To find which of 9 crystals of four elements reaches a minimum direct gap of 5.53 eV (within 0.20 eV), candidates were run one by one with HSEsol in the unnamed code. The crystal structures had been relaxed with r2SCAN before these calculations. Already available for all candidates is the mean atomic mass, shown below.

| candidate | structure | mean atomic mass (u) |
|---|---|---|
| La2Y2Al2O9 | P3m1 | 43.57 |
| Ba3SrNb2O9 | P-3m1 | 55.29 |
| Cu2GeTeS2 | Imm2 | 65.24 |
| YSc2InN4 | I-4m2 | 43.71 |
| Ga3InAsP3 | Amm2 | 61.48 |
| HgSnCO | R3m | 86.83 |
| Y2SiSnO7 | Cm | 39.69 |
| ZrTi2Pb3O9 | Cmmm | 63.50 |
| AlGa2In3Sb6 | C222 | 103.45 |

As earlier results for crystals of four elements show, a higher mean atomic mass usually means a smaller minimum direct gap. Candidates are chosen with this in mind.

Ba3SrNb2O9 was calculated first and gives 4.45 eV.

Next, La2Y2Al2O9, picked for its lower mean atomic mass of 43.57 u because the last value was too low. It returns 3.31 eV.

Against expectation, La2Y2Al2O9 lands further from the target. Mean atomic mass alone does not decide the outcome, and the search goes on. Since the result falls short, Y2SiSnO7 is chosen for its lower mean atomic mass of 39.69 u. Result: 5.57 eV.

The crystal meets the requirement, so no further candidates are checked. Total: three runs.